This memo describes a search for the pressure at which KLaO2 (R-3m) has a lattice parameter a of 3.67 Å, with a tolerance of 0.01 Å. The calculations use AM05 in VASP 6.6.1. Only the following settings can be evaluated: 0, 2.5, 5 and 7.5 GPa.

The search begins at 0 GPa, which gives 3.70 Å.

With the result too high, the next setting is chosen on the side indicated by physics: pressure usually shortens the lattice parameters. The run at 5 GPa returns 3.64 Å.

Using a linear estimate from the last two runs, the target lies at about 2.5 GPa. The nearest available setting, 2.5 GPa, gives 3.67 Å.

This satisfies the tolerance, and the search is concluded.